The share of Pt replaced by Pd that gives SrPt5 (P6/mmm) a chosen formation energy

At which share of Pt replaced by Pd does the formation energy of SrPt5 (P6/mmm) come to −0.332 eV/atom, within 0.008 eV/atom? Calculations with PBEsol in GPAW 26.7.0 answer this. Runs are possible at 0, 20, 60, 80 and 100 % only.

The search begins at 80 %, which yields −0.382 eV/atom. Too low so far. Since one run cannot show the direction, the search tries 100 % next, which gives −0.336 eV/atom. This meets the target of −0.332 eV/atom within the tolerance, so no further run follows.